**Solution: choosing among crystals that contain germanium by longitudinal speed of sound**

We look among 11 crystals that contain germanium for one with a longitudinal speed of sound of 4.854 km/s, within 0.090 km/s. Each candidate is calculated separately with r2SCAN in the unnamed code.

For each candidate we already have the mean atomic mass, which is shown here.

| candidate | structure | mean atomic mass (u) |
|---|---|---|
| Ge2N2O | Cmc2_1 | 37.85 |
| VMoSiGe3 | Cm | 65.48 |
| Si9GeSn2 | Fmm2 | 46.90 |
| SiGeO4 | I-4 | 27.45 |
| SiGeO4 | Cmmm | 27.45 |
| CoGe | CsCl type | 65.78 |
| YAgGe | P-62m | 89.80 |
| Sc2Al4FeGe2 | I4/mmm | 44.33 |
| GeSn | wurtzite | 95.67 |
| IrGe | C2/m | 132.43 |
| SiGe7 | Pmn2_1 | 67.06 |

Among crystals that contain germanium, a higher mean atomic mass has so far mostly gone with a lower longitudinal speed of sound. This guides the choice of the next candidate.

Starting with SiGe7, we find a longitudinal speed of sound of 5.526 km/s. The value exceeds the target. Next is YAgGe, with a higher mean atomic mass, namely 89.80 u. The calculation gives 4.797 km/s. This crystal matches the target of 4.854 km/s, and the search ends after two runs.